Calculations with MACE-MPA-0, run in MACE, are used here to find which of 10 crystals of space group I4/m has a Young's modulus of 86.99 GPa, within a tolerance of 9.00 GPa, testing one candidate at a time.

Earlier calculations already provide the volume per atom of each candidate, as listed below.

| candidate | volume per atom (Å³) |
|---|---|
| Hf4CrN5 | 11.192 |
| Ag4TeSe5 | 22.455 |
| Ba4SrO5 | 20.991 |
| Ba4PbO5 | 21.172 |
| Na4PtO4 | 13.857 |
| Hf5CN4 | 11.752 |
| NbNi4 | 12.213 |
| Au4TeSe5 | 22.080 |
| Cu4TeSe5 | 18.982 |
| Mg4ZnSe5 | 20.541 |

Previous results for crystals of space group I4/m point to a pattern. Those with a larger volume per atom tend to have a lower Young's modulus, and this pattern steers the search.

Starting with Au4TeSe5, we find a Young's modulus of 66.07 GPa. Too low, so we move to a smaller volume per atom. The choice is Ba4PbO5, whose volume per atom is 21.172 Å³, and its result is 87.81 GPa. The value now falls within the accepted range around the target, so this is the crystal the search was after.